Transverse speed of sound across a set of crystals that contain nitrogen

The aim is to find, among 12 crystals that contain nitrogen, one with a transverse speed of sound of 2.2 km/s within 0.1 km/s. Candidates are calculated one after the other with LDA in CP2K.

For all candidates, the mean atomic mass is known in advance:

```
candidate,structure,mean atomic mass (u)
Sc2AlInN4,P2/m,35.97
LaN,rock salt,76.46
ScAlN2,R-3m,24.99
In3AsPN,P3m1,77.39
GaBN2,R3m,27.14
ZrN,rock salt,52.62
Ga2PN,P-4m2,46.11
AlIn3N4,P-43m,53.43
ScN,rock salt,29.48
Sc2InN3,P-3m1,41.13
Y2InN3,P-3m1,55.78
ScAlN2,P-4m2,24.99
```

Earlier results for crystals that contain nitrogen show that those with a higher mean atomic mass mostly have a lower transverse speed of sound. This trend guides the choice of candidates. Starting with AlIn3N4, the result is 3.3 km/s. Above the target, the search moves to a higher mean atomic mass and takes LaN (76.46 u). This gives 3.3 km/s. Being above the target, this calls for a higher mean atomic mass. In3AsPN, at 77.39 u, gives 2.2 km/s. This crystal meets the target of 2.2 km/s within the tolerance, and the search stops.